At which biaxial strain in its plane does the effective hole mass of ZnCdP2S6 (single layer) reach 0.688 mₑ, within 0.005 mₑ? Calculations with PBE in GPAW answer this. Runs are available only at -2, -1, 0, +1 and +2 %.

At 0 %, the first result is 0.703 mₑ. With the result too high and only one run so far, a second is made at -2 %: 0.653 mₑ. A linear estimate points to roughly -0.6 %, so the next run is at the nearest setting, -1 %. It gives 0.679 mₑ. Settings -1 % and 0 % are neighbours, and the target of 0.688 mₑ lies between their results. Neither result falls within the tolerance. The closest is -1 %, with 0.679 mₑ. A linear interpolation between the two reaches the target at about -0.6 %.

Below, each run appears in the order in which it was made.

```
strain (%),hole mass (mₑ)
0,0.703
-2,0.653
-1,0.679
```